We sought the strain along [001] under uniaxial stress at which the volume per atom of HfVMn (Imma) reaches 14.80 Å³ to within 0.01 Å³, using WC calculations in SIESTA 5.4.2. Runs are available at -2, -1, 0, +1 and +2 % and at no other settings.

An initial calculation at 0 % returned 14.72 Å³.
The next setting, +1 %, was selected on physical grounds: the value so far was too low, and stretching a crystal usually gives it more volume. This run gave 14.76 Å³.
A linear estimate based on the last two runs places the target near +2.0 %. We therefore calculated at +2 %, the closest available setting, and obtained 14.80 Å³.
With this value inside the tolerance, the search was concluded.